# The minimum direct gap of crystals of space group Cm: a targeted search

The aim is to find, among 12 crystals of space group Cm, a crystal whose minimum direct gap is 0.35 eV to within 0.04 eV. Candidates were calculated one after another using LDA in PySCF. Before these calculations, all structures were relaxed with r2SCAN+D3(BJ). The known mean atomic masses of the candidates are as follows.

| candidate | mean atomic mass (u) |
|---|---|
| WSeS | 98.3 |
| Hf2SeS3 | 88.7 |
| WMoSe2S2 | 83.6 |
| WMoS4 | 68.0 |
| MoSeS | 69.0 |
| Bi2Te2Se | 150.4 |
| Mo4Se5S3 | 72.9 |
| Sn2SeS3 | 68.8 |
| Sn4Se5S3 | 80.5 |
| Sb4Te2Se3S | 101.1 |
| W2MoS6 | 72.9 |
| WMoTeS3 | 83.9 |

Within crystals of space group Cm, the mean atomic mass and the minimum direct gap have mostly moved in opposite directions in earlier results, those with a higher mean atomic mass having a smaller minimum direct gap. The next candidate is chosen accordingly. The value obtained for WMoSe2S2, the starting candidate, is 1.30 eV. To lower the result, a candidate with a higher mean atomic mass is needed. Bi2Te2Se, at 150.4 u, gives 0.35 eV. Since the value is within the tolerance, this crystal is identified as the one sought, and no further candidates need to be examined.